## Finding the biaxial strain in the (010) plane that gives Co3Ni3As4P2 (Cm) a specified density

At which biaxial strain in the (010) plane does the density of Co3Ni3As4P2 (Cm) come to 7.613 g/cm³, within 0.009 g/cm³? Calculations with PBEsol, carried out in the unnamed plane-wave code, are used to answer this. Only the settings -0.8, 0, +0.8 and +1.6 % are available for the runs.

Starting at 0 %, the calculation gives 7.676 g/cm³. The result so far is too high, and since stretching a crystal usually lowers its density, the setting +1.6 % is the appropriate next step. It gives 7.561 g/cm³.

Drawing a straight line through the last two points puts the target near +0.88 %. The next run is therefore made at +0.8 %, the nearest available setting, and gives 7.618 g/cm³. This lies within the tolerance of the target value, and no further runs are needed.